Out of 10 crystals of space group P-42m, we look for a crystal whose Young's modulus comes to 166.7 GPa, allowing 5.0 GPa. Its Young's modulus is computed candidate by candidate with r2SCAN in the unnamed code. The table below lists, for each candidate, the mean nearest-neighbour distance obtained in earlier calculations.

| candidate | mean nearest-neighbour distance (Å) |
|---|---|
| Al2CdTe4 | 2.6769 |
| ScAlIn2N4 | 2.0023 |
| Al2HgTe4 | 2.6785 |
| Zn2CdSb2P4 | 2.5801 |
| ZnAl2Te4 | 2.6475 |
| LiCuS | 2.3976 |
| FeCu3Se2S2 | 2.3082 |
| Ga4SbAs2P | 2.4469 |
| ScAlGa2N4 | 1.9420 |
| Al4SbAs2P | 2.4557 |

Earlier results for crystals of space group P-42m show that those with a larger mean nearest-neighbour distance mostly have a lower Young's modulus. This trend guides the choice of which candidate to try next.

We start with Ga4SbAs2P, for which the calculation gives 111.7 GPa. The result falls short of the target. We therefore choose FeCu3Se2S2, with its smaller mean nearest-neighbour distance of 2.3082 Å, and the calculation gives 51.5 GPa. Contrary to the rule of thumb, FeCu3Se2S2 takes us further from the target. The mean nearest-neighbour distance evidently does not decide everything, and we carry on. Being below the target, the result points toward a smaller mean nearest-neighbour distance, so we calculate ScAlGa2N4 (1.9420 Å) and find 211.9 GPa. A straight line through the last two results puts the target at a mean nearest-neighbour distance of about 2.0452 Å. Of the candidates left, ScAlIn2N4 comes nearest, at 2.0023 Å, and it gives 165.3 GPa. This is within the tolerance around the target of 166.7 GPa, so the crystal sought has been found.